Among 9 crystals of space group I-4m2, you look for a Fermi velocity of 10.7 ×10⁵ m/s, with a tolerance of 0.3 ×10⁵ m/s. The calculations run one by one in GPAW 26.7.0 with PBEsol. The structures come from an earlier relaxation with PBE, not with the method used here. The table gives the mean atomic mass, already known, for every candidate.

| candidate | mean atomic mass (u) |
|---|---|
| AlNiCu | 50 |
| FeCoPd2 | 82 |
| FeCoNi2 | 58 |
| FeCoPt2 | 126 |
| GePb | 140 |
| SiPb | 118 |
| MnFePt2 | 125 |
| AlNiAu | 94 |
| GaPb | 138 |

We pick candidates with a simple rule that holds for crystals of space group I-4m2: a higher mean atomic mass usually comes with a higher Fermi velocity.

For FeCoNi2, the first candidate, you obtain 2.5 ×10⁵ m/s. The value is too low. Next is GePb, whose mean atomic mass of 140 u is higher, and the result is 11.3 ×10⁵ m/s. A straight line through the last two results puts the target at a mean atomic mass of about 134 u. Of the candidates left, GaPb comes nearest with 138 u, and it gives 10.2 ×10⁵ m/s. None of the untried candidates has a mean atomic mass between 138 u and 140 u, the range that the results and the search rule point to. The search therefore ends without a match after three runs. The closest value comes from GaPb: 10.2 ×10⁵ m/s.